In this part we want to find the shear strain between [110] and [001] at which the maximum atomic spin moment of HfCr2CN2 (I4/mmm) reaches 2.554 μB, within 0.003 μB. To answer this we ran calculations with PBE in VASP 6.6.1. Our choice was restricted to the settings we could actually run, which were 0, +2.25, +4.5 and +6.75 %.

We started at +4.5 % and got 2.501 μB. This is too low, and one run cannot tell us which way to go, so we tried +2.25 % next. It gives 2.547 μB. We moved in the right direction, just not far enough. Going on to 0 % gives 2.555 μB. We stopped here, since this result is within the tolerance. In total the search took three runs. An interpolation between the runs puts the exact value of 2.554 μB at about +0.28 %.

For reference, the following table collects every run described above in the order they were done.

```
strain (%)  max. spin moment of an atom (μB)
4.5                                    2.501
2.25                                   2.547
0                                      2.555
```